Which of the crystals that contain silicon has the wanted mean nearest-neighbour distance

Goal: a mean nearest-neighbour distance of 2.41 Å, with a tolerance of 0.03 Å. Candidates: 10 crystals that contain silicon. Method: SevenNet-l3i5 in SevenNet, one crystal per run.

Already at hand is the mean atomic mass of every candidate:

```
candidate	mean atomic mass (u)
Si7Sn (Pmm2)	39.41
SiGeSn2O8 (I-4)	38.84
LuNbSiGeO8 (I-4m2)	41.38
Ba3SiO (Pm-3m)	91.21
ZrTiW2Si4 (Pmm2)	77.39
TiV3CoPd3Si4 (Pm)	57.60
Co2Ir2Si3Ge (Pm)	82.40
Li4Ti2SiGeO10 (P-4m2)	21.34
SiGe5N8 (Pm)	35.95
Ni6Ir2Si7Ge (Pm)	62.86
```

For crystals that contain silicon, a higher mean atomic mass has mostly come with a larger mean nearest-neighbour distance in earlier results, and the choice uses this.

To begin, Ba3SiO was calculated. It gives 2.94 Å. The last result is above the target, so the search moves to a lower mean atomic mass. TiV3CoPd3Si4, with 57.60 u, gives 2.41 Å. With this result, the crystal sought is identified.